The question was which of 11 films with (11-20) faces has an ionisation energy of 2.79 eV, within 0.10 eV. We calculated the ionisation energy for one candidate at a time with PW91 in SIESTA. The structures used here had been relaxed beforehand with PBE.

Earlier calculations had given the band gap for every candidate, as shown in the following table.

| candidate | crystal structure | film | band gap (eV) |
|---|---|---|---|
| BaCuP(11-20) | P6_3/mmc | 6.3 Å | 0.3 |
| MgZn2SeS2(11-20) | P3m1 | 7.9 Å | 2.7 |
| SrCaTeS(11-20) | R3m | 8.8 Å | 2.2 |
| Si2GeC(11-20) | R3m | 3.6 Å | 0.8 |
| InBPN(11-20) | P3m1 | 6.8 Å | 0.5 |
| Al2PN(11-20) | P3m1 | 12.2 Å | 0.8 |
| LiO(11-20) | P6_3/mmc | 4.7 Å | 1.8 |
| Cd5Te2Se2S(11-20) | R3m | 6.7 Å | 1.6 |
| Si5Ge(11-20) | P3m1 | 5.9 Å, H-capped | 1.5 |
| Sc3Al2BN6(11-20) | – | 9 Å, B at the surface | 0.8 |
| Zn5SeS4(11-20) | R3m | 7.8 Å | 2.6 |

Earlier results had shown that, for films with (11-20) faces, the band gap and ionisation energy mostly rise together, a larger band gap going with a higher ionisation energy. This informed the choice.

For SrCaTeS(11-20), the first candidate, the result was 4.08 eV. This was too high, so a crystal with a smaller band gap came next: Si2GeC(11-20), whose band gap is 0.8 eV. It gave 4.88 eV. For Si2GeC(11-20), the value moved away from the target, which showed that the band gap was not the only factor. We carried on with the search. Since the result was too high, we chose BaCuP(11-20), with a smaller band gap (0.3 eV). Its result was 2.81 eV. That matched the target of 2.79 eV, and no further crystals were checked.